# The mean nearest-neighbour distance of Sc4AlN5 (Immm) as a function of the biaxial strain in the (001) plane

Using SIESTA with WC, we search for the biaxial strain in the (001) plane at which the mean nearest-neighbour distance of Sc4AlN5 (Immm) equals 2.214 Å to within 0.002 Å. We are restricted here to a fixed set of settings, namely 0, +1.5, +3 and +4.5 %.

We start with 0 % and obtain 2.175 Å.

We know that stretching a crystal usually moves its atoms apart. With the current value too low, this points to +3 % as the next setting, and the run there gives 2.199 Å.

Fitting a straight line to the last two points, we expect the target at roughly +4.9 %. The closest available choice, +4.5 %, yields 2.213 Å.

This value is close enough to the target, so the search is finished.